Suppose we need GaN (wurtzite) with a mean nearest-neighbour distance of 1.86 Å, within 0.01 Å. Which thickness of a film with (10-10) faces achieves this? Calculations with PBE in Quantum ESPRESSO 7.5 will tell. Calculations are available only at the following settings: 5.6, 8.4, 11.2 and 13.9 Å.

The first run, at 11.2 Å, gives 1.91 Å.

One run cannot show whether to increase or decrease the setting, and the value is too high. At 13.9 Å we obtain 1.92 Å.

Wrong direction, then. A run at 8.4 Å, on the opposite side, gives 1.89 Å.

The last step helped but did not go far enough. At 5.6 Å the result is 1.86 Å.

We have reached the target of 1.86 Å within the tolerance, so we stop.